**Adjusting the biaxial strain in the (001) plane to obtain a chosen maximum zone-centre phonon frequency without LO shift for Si5Ge3 (Pmm2)**

At which biaxial strain in the (001) plane does the maximum zone-centre phonon frequency without LO shift of Si5Ge3 (Pmm2) come to 372.1 cm⁻¹, within 0.7 cm⁻¹? This question is answered here with SevenNet-0 calculations in SevenNet. Only the settings 0, +1.5, +3 and +4.5 % were available for the runs.

Starting at 0 %, the calculation returns 383.9 cm⁻¹. Run one used an end setting and came out too high. That leaves settings on one side only. Next is +1.5 %, which gives 376.3 cm⁻¹. A straight line through the last two runs reaches the target at about +2.3 %, so the next run was made at the nearest available setting, +3 %, which gives 372.1 cm⁻¹. The run at +3 % gives 372.1 cm⁻¹, which meets the target of 372.1 cm⁻¹, so the search ends after three runs.